Which of the crystals of space group C2 has the wanted density?

Here the question was which of 11 crystals of space group C2 reaches a density of 4.401 g/cm³, to within 0.200 g/cm³. The candidates were done one after another with PBE in VASP 6.6.1.

The table below gives the mean atomic mass of each candidate, which was known in advance.

```
candidate      mean atomic mass (u)
GaInTeS                       86.05
Si2TeS3                       46.66
K4Na4SiGe3As8                 54.69
TiVSi3Ge                      42.62
TaNbCN                        74.97
Na6TeSCl2                     36.85
Mg10TlCd                      46.65
Ge3Pb2C5                      69.23
Li4Al3GaO8                    19.15
TaNbAg2O6                     58.56
Ga3In2P5                      59.37
```

Earlier results for crystals of space group C2 show that those with a higher mean atomic mass mostly have a higher density. That gives a sensible way to choose which candidate to try. The first candidate is K4Na4SiGe3As8, and its density comes out at 3.139 g/cm³. That is too low, so the next candidate should have a higher mean atomic mass: Ga3In2P5, with a mean atomic mass of 59.37 u. It gives 4.299 g/cm³. This is close enough to the target of 4.401 g/cm³, so the search ends here, after two runs.